### Finding the pressure that gives Mn3Sn (P6_3/mmc) a chosen volume per atom

The question is at which pressure the volume per atom of Mn3Sn (P6_3/mmc) reaches 13.54 Å³, within 0.03 Å³. Calculations with rVV10 in the unnamed plane-wave code answer it. The calculations cover only the settings 0, 2, 4 and 6 GPa.

The first setting is 0 GPa. It gives 14.02 Å³.

The result so far is too high. Since pressure lowers the volume per atom, the next setting is 2 GPa. It gives 13.84 Å³.

A straight line through the last two runs reaches the target at about 5.3 GPa. The nearest setting available is 6 GPa. It gives 13.52 Å³.

With this, the target is reached. Three runs were needed in total.